### Transverse strain of MgGeN2 (R-3m) as a function of strain along [0001] under uniaxial stress

Target: a transverse strain of 0.07 % for MgGeN2 (R-3m), within 0.01 %. Variable: strain along [0001] under uniaxial stress. Method: PBE in VASP 6.6.1. Only the following settings are available: -1.6, -0.8, +0.8 and +1.6 %.

At -1.6 %, the first run gives 0.16 %.

Because a crystal that is stretched in one direction usually shrinks across it and the current value is too high, the next setting to try is -0.8 %. This yields 0.07 %. The tolerance is met. The search stops here.